Search over share of Si replaced by Cu for a target density of states near the Fermi level in CoSi2 (fluorite)

The aim here is to find the share of Si replaced by Cu at which the density of states near the Fermi level of CoSi2 (fluorite) reaches 0.81 states/eV per atom within 0.05 states/eV per atom, using PBE calculations in SIESTA. Runs are available at 0, 12.5, 62.5, 87.5 and 100 % and at no other settings, which means the setting in question can only be one of these.

The initial run is made at 100 % and gives 1.29 states/eV per atom. With the first run placed at an extreme setting and its result too high, the remaining choices all lay on one side of it. The search therefore continued with 87.5 %, and the result there was 1.15 states/eV per atom. A linear estimate from the last two results places the target near 57 %. The closest setting available is 62.5 %, where the value is 0.79 states/eV per atom. This lies within the tolerance, so the search ends here after three runs.